**Searching crystals that contain germanium for a target minimum direct gap**

Which of 11 crystals that contain germanium has a minimum direct gap of 1.94 eV, within 0.10 eV? Minimum direct gap is calculated one candidate at a time with HSE06 in VASP 6.6.1.

The volume per atom of each candidate is known from earlier calculations.

```
candidate           volume per atom (Å³)
GeO2 (P1)                          19.84
ZnGeO3 (Amm2)                      14.38
GeSe2 (P3_121)                     27.51
GeSe2 (P4_12_12)                   28.31
Ag2GeS3 (Cmc2_1)                   22.62
In2Ge2O7 (C2/m)                    12.98
GeSnO4 (I-4)                       19.60
Ba6GeO8 (Fm-3m)                    19.99
Li8GeSnO8 (Amm2)                   10.00
In4GeP2Te (I-42m)                  28.97
Nb2Co2SiGe (P-4m2)                 14.62
```

Earlier results for crystals that contain germanium show that those with a larger volume per atom mostly have a smaller minimum direct gap. This guides the choice.

Beginning with In2Ge2O7, the result is 3.90 eV. This is too high, so a crystal with a larger volume per atom is taken next: Ba6GeO8, whose volume per atom is 19.99 Å³. It gives 2.17 eV. The result is too high, so Ag2GeS3 follows, its volume per atom larger at 22.62 Å³. Result 1.94 eV. It is within tolerance, so this is the crystal sought.